Using PBE0 in PySCF, I look for the pressure at which the band gap of BaS (rock salt) equals 3.91 eV, within 0.01 eV. I took crystal structures that had already been relaxed with PBEsol. I can only run the calculations at 0, 2, 4 and 6 GPa, so the answer must be picked from these settings.

My first run, at 6 GPa, gives 3.64 eV. Because the first setting was already the last one available in its direction, a value that is too low leaves me with one side to search. I pick 2 GPa and obtain 3.81 eV. By a straight line through the two most recent points, the target lies at about −0.4 GPa. At 0 GPa, the closest setting I can use, I get 3.90 eV. This meets the target of 3.91 eV within the tolerance, and the search stops.

For reference, I collect every run from the steps above in the following table, in the order in which they were made.

| pressure (GPa) | band gap (eV) |
|---|---|
| 6 | 3.64 |
| 2 | 3.81 |
| 0 | 3.90 |